Using the unnamed code with r2SCAN, runs at several settings were made to find the biaxial strain in the (11-20) plane at which the strain normal to the plane of AlAgO2 (P6_3/mmc) is 0.8 %, within 0.1 %. Only the settings -1.5, -0.75, +0.75 and +1.5 % were available for the runs.

Starting at −0.75 %, the calculation returns 0.4 %. Physics gives a clear hint here: a crystal that is stretched in a plane usually gets thinner across it. With the value too low, the next setting to try was −1.5 %, and it produced 0.8 %. That is within the tolerance, so this run concluded the search.